One of 11 crystals of space group P-4m2 is wanted with a density of 8.4 g/cm³, within 0.2 g/cm³. Candidates are calculated one at a time with PET-OMat-S, using UPET. What is known beforehand is the mean atomic mass of each crystal, listed in the table below.

```
candidate,mean atomic mass (u)
GaSbN2,54.9
Li2AlGaGe2,42.6
Ti2PdPtGe2,90.4
Sr3Hf3Al2C2,87.6
NaLi2AgSe2,50.4
Mn3Co3Ni2N2,48.7
GaSbAs2,85.3
Li12MoTeN8,19.0
LuMgIn3Tl3,144.6
Sr3Zr3In2N2,79.4
AlFeNi3Pd3,72.3
```

For crystals of space group P-4m2, previous calculations show that those with a higher mean atomic mass usually also have a higher density, and the search makes use of this trend.

For LuMgIn3Tl3, the first crystal tried, the result is 9.2 g/cm³. That is too high, so the next candidate should have a lower mean atomic mass: Ti2PdPtGe2, with 90.4 u. It gives 8.4 g/cm³. That is within the tolerance, so this crystal is the one the search was looking for, found after two runs.